### CaHf2O5 (Cmcm): finding the biaxial strain in the (001) plane that gives a chosen strain normal to the plane

For CaHf2O5 (Cmcm) I wanted the biaxial strain in the (001) plane at which the strain normal to the plane reaches 1.2 %, within 0.1 %. I searched for it with MACE-MPA-0 calculations in MACE. The settings are limited to -1.5, -0.75, +0.75 and +1.5 %, so any run has to use one of them.

I started at +0.75 %, which gave -0.6 %. The value so far is too low. Since a crystal that is stretched in a plane usually gets thinner across it, I moved to -0.75 %, which gave 0.6 %. The last two runs put the target at about -1.50 % on a straight line. At -1.5 %, the nearest available setting, I got 1.2 %. Since this lies within the tolerance, no further runs were needed. The search took three runs in total.